# Selection from crystals of space group I-4m2 on the basis of density

A crystal with a density of 3.98 g/cm³, within 0.10 g/cm³, was searched for among 16 crystals of space group I-4m2. To this end, the density was computed with UPET, using PET-MAD-S 1.6+D3(BJ), for one candidate at a time.

The following table gives the known mean atomic mass for each candidate.

```
candidate  mean atomic mass (u)
In5SbAs4                    100
Si4GeC5                      25
Zn3Te2Se                     88
Al2B3Sb5                     70
Al2InBi3                    133
AlIn2Sb3                    104
Al3As2P                      44
Al2InAs3                     66
NbVBi2O8                     57
Al2InSb3                     89
Ga3In2As5                    81
Al2InP3                      44
Zn7Se2S5                     55
B3AsN2                       23
Al3SbAs2                     59
Au2BrCl                     127
```

Earlier results for crystals of space group I-4m2 show that those with a higher mean atomic mass mostly have a higher density. This trend was used to guide the choice of candidates.

The calculation for Al2InSb3, chosen as the first candidate, yielded 4.81 g/cm³. As the value was too high, Al2InAs3 was taken next because of its lower mean atomic mass of 66 u. A value of 4.49 g/cm³ was obtained. Fitting a straight line to the last two results pointed to a mean atomic mass of about 29 u. Next was Si4GeC5, with 25 u, the nearest available. Result: 3.86 g/cm³. The value being below the target, the next candidate was Al3As2P, which has a higher mean atomic mass (44 u). It gave 3.33 g/cm³. Contrary to expectation, the value obtained for Al3As2P lies further from the target, showing that the mean atomic mass alone does not govern the outcome. The search was continued. A crystal with a higher mean atomic mass was required, since the result was too low. For Al3SbAs2, with 59 u, the calculation yielded 3.96 g/cm³. Since this result lies within the tolerance, the search was concluded with this crystal.